The pressure is sought at which TiWO4 (Cmmm) has a volume per atom of 10.414 Å³ within 0.020 Å³. Each run is a PET-OMAD-S calculation in UPET. Settings other than 0, 2.5, 5 and 7.5 GPa are not available.

Starting at 5 GPa gives 10.523 Å³.

With the value too high and given that pressure lowers the volume per atom, the next run uses 7.5 GPa. It gives 10.426 Å³.

The result is within the tolerance, so the search stops here, after two runs.